This memo describes a search for the strain along [010] under uniaxial stress at which TiSiO4 (P2) has an effective electron mass of 1.92 mₑ, within 0.01 mₑ. Each run is a calculation with SCAN in VASP. The crystal structures had been relaxed with r2SCAN before these calculations were run. Calculations can be run only at the following settings: -3.6, -2.4, -1.2 and 0 %.

The first run, at 0 %, gives 1.77 mₑ. The starting setting sat at the edge of what is available, and the value it produced is too low. That leaves only settings on one side. Running -1.2 % next gives 1.83 mₑ.

The value approached the target without reaching it, so the next run moves on to -2.4 %. It gives 1.90 mₑ. Going the same way, further than before, the run at -3.6 % gives 1.96 mₑ. Since -3.6 % and -2.4 % are adjacent settings and their results enclose 1.92 mₑ without meeting the tolerance, no setting satisfies the search. The nearest result, 1.90 mₑ, belongs to -2.4 %. Linear interpolation between the two results suggests about -2.8 % for 1.92 mₑ.

For reference, all runs are collected in the following table in the order they were made.

| strain (%) | electron mass (mₑ) |
|---|---|
| 0 | 1.77 |
| -1.2 | 1.83 |
| -2.4 | 1.90 |
| -3.6 | 1.96 |